This section searches 8 films with (11-20) faces for an ionisation energy of 5.967 eV, with a tolerance of 0.050 eV. The ionisation energy of each candidate is computed in turn with the unnamed code at the r2SCAN+D3(BJ) level. The geometries were taken from earlier relaxations with PBE. From earlier calculations, the band gap of each candidate is known. The values are given in the following table.

```
candidate,crystal structure,film,band gap (eV)
Zn2Cd2Te3Se(11-20),R3m,11.1 Å,1.673
ZnHg4S5(11-20),R3m,8.3 Å,1.180
In4CdAs4S(11-20),R3m,8.7 Å,1.168
GaInAsN(11-20),R3m,7.4 Å,0.260
Zn3CdO4(11-20),P3m1,5.0 Å,1.635
Ga4SbAsP2(11-20),R3m,10.2 Å,0.917
GdYSb2(11-20),R-3m,4.4 Å,0.738
AlGaIn2N4(11-20),P3m1,8.4 Å,1.097
```

Earlier results for films with (11-20) faces show that those with a larger band gap mostly have a higher ionisation energy. This was used to guide the choice. For the first candidate, Zn3CdO4(11-20), the result is 6.070 eV. The result is too high, so a crystal with a smaller band gap is chosen next: ZnHg4S5(11-20), with 1.180 eV. It gives 5.950 eV. The result matches the target of 5.967 eV, so this is the crystal sought. The search took two runs.